### Tuning the volume per atom of HgI (I4/mmm) by pressure

This search concerned the pressure needed for HgI (I4/mmm) to reach a volume per atom of 32.6 Å³, within 0.2 Å³. The volume per atom was calculated with r2SCAN+D3(BJ), using VASP. The calculations were restricted to the settings 0, 1, 2 and 3 GPa, and no other values were accessible.

The search began at 0 GPa, which gave 35.9 Å³.

The value so far was too high. Since pressure lowers the volume per atom, the next run used 2 GPa, which gave 32.7 Å³.

The search was therefore finished, having reached 32.6 Å³ within the tolerance.